We want to find the biaxial strain in the (11-20) plane at which La2O3 (P-3m1) has a density of 6.455 g/cm³, within 0.010 g/cm³. The runs are done with PET-OMat-S, using UPET. The calculations are limited to a fixed set of settings, namely -2, -1, 0, +1 and +2 %, and no values in between are available.

A first run at 0 % yields 6.521 g/cm³.
The value so far is too high. Since stretching a crystal usually lowers its density, the next setting should lie on the side this indicates, and so we take +1 %, which gives 6.456 g/cm³.
This is within the tolerance, and the search is complete after two runs.